Finding a target longitudinal speed of sound among crystals that contain cadmium

Using PET-MAD-S 1.6 in UPET 0.3.1, I compute the longitudinal speed of sound of one candidate after another among 14 crystals that contain cadmium until one is at 3.498 km/s to within 0.060 km/s. The mean atomic mass is already known for every candidate and is listed below.

| candidate | mean atomic mass (u) |
|---|---|
| ZnCd4SeS4 (Cm) | 72 |
| CdPbSe2 (Pmn2_1) | 119 |
| Cd4TeSe2S (Pm) | 96 |
| CdGeAs2 (I-42d) | 84 |
| MgCd3 (Cu3Au type) | 90 |
| CdTe (P6_422) | 120 |
| CdCu2SnSe2S2 (Amm2) | 73 |
| Cs2CdHgCl6 (Fm-3m) | 79 |
| BeCd2SeS2 (Imm2) | 63 |
| LuCdGe (P6_3mc) | 120 |
| Cd4TeSe3 (Pmm2) | 102 |
| CdS (zinc blende) | 72 |
| ZnCd3Te3Se (R3m) | 108 |
| Cd2HgF6 (Immm) | 60 |

From what I have seen before for crystals that contain cadmium, the longitudinal speed of sound tends to fall as the mean atomic mass rises. I pick candidates on that basis. Starting with BeCd2SeS2, I get a longitudinal speed of sound of 4.588 km/s. Too high. I moved to Cd4TeSe2S, whose mean atomic mass is higher (96 u), and got 3.464 km/s. That matches 3.498 km/s within tolerance, so I have my crystal.